In this section, 9 crystals of space group P-3m1 were searched for one with a degree of spin polarisation near the Fermi level of 27.4 % to within 3.0 %. The runs were made one after another with r2SCAN in GPAW.

The volume per atom of each candidate was known from earlier calculations and is listed in the following table.

| candidate | volume per atom (Å³) |
|---|---|
| Co5Pd | 11.73 |
| K2IrF6 | 14.48 |
| Al3Co | 14.01 |
| Fe3Co2Pt | 12.53 |
| Nb2CrCN2 | 10.39 |
| MnCdTe2 | 26.71 |
| HfCrN2 | 10.64 |
| Fe3Co2Ni | 11.52 |
| Ti2CrN3 | 9.35 |

Among crystals of space group P-3m1, a larger volume per atom had mostly gone with a higher degree of spin polarisation near the Fermi level in earlier results. The choice of candidates followed this trend.

1. The first crystal calculated was Fe3Co2Ni. Its degree of spin polarisation near the Fermi level came out at 75.9 %.
2. This was too high, so a crystal with a smaller volume per atom was taken next: Ti2CrN3, whose volume per atom was 9.35 Å³. It gave 3.0 %.
3. A straight line through the two most recent results met the target at a volume per atom of about 10.08 Å³. Since Nb2CrCN2 came nearest with 10.39 Å³, it was taken next and gave 3.5 %.
4. As the value was below the target, HfCrN2 was calculated next, having a larger volume per atom, 10.64 Å³. It gave 27.0 %.

This crystal matched the target, and the search was complete after four runs.